**Finding the strain along [010] under uniaxial stress that gives ZrHfTi2O8 (C222) a chosen volume per atom**

For ZrHfTi2O8 (C222), we look for the strain along [010] under uniaxial stress at which the volume per atom comes to 12.84 Å³, within 0.02 Å³. Each run is a calculation with r2SCAN in VASP 6.6.1. Calculations are available only at the following settings: -3, -1.5, 0, +1.5 and +3 %.

At 0 %, the first calculation gives 12.78 Å³. The value so far is too low. Since stretching a crystal usually gives it more volume, the next setting should lie on the side this indicates, so we try +3 %. It gives 12.92 Å³.

A straight line through the last two runs reaches the target at about +1.3 %. The nearest available setting is +1.5 %, which gives 12.85 Å³. This is within the tolerance of the target, so the search ends here.